## The density of HgTe (zinc blende) as a function of biaxial strain in the (110) plane

The question addressed here is at which biaxial strain in the (110) plane the density of HgTe (zinc blende) equals 7.562 g/cm³ to within 0.007 g/cm³. Calculations with vdW-DF3-opt2 in Quantum ESPRESSO are used to answer it. The available runs are restricted to the settings 0, +0.5, +1 and +1.5 %.

The search starts at +1.5 %, where the result is 7.469 g/cm³. The last value was too low. Because stretching a crystal usually lowers its density, the search continued at +1 %, where the value is 7.508 g/cm³. The last two results, joined by a straight line, reach the target at roughly +0.31 %. At +0.5 %, the nearest available setting, the result is 7.547 g/cm³. The last step moved in the right direction but not far enough. The next run, at 0 %, goes further and gives 7.583 g/cm³. Neither 0 % nor +0.5 %, which are neighbours among the available settings, gives a result within the tolerance, although the target of 7.562 g/cm³ lies between them. The nearest is +0.5 % with 7.547 g/cm³. Interpolating linearly, the target would be reached at about +0.29 %.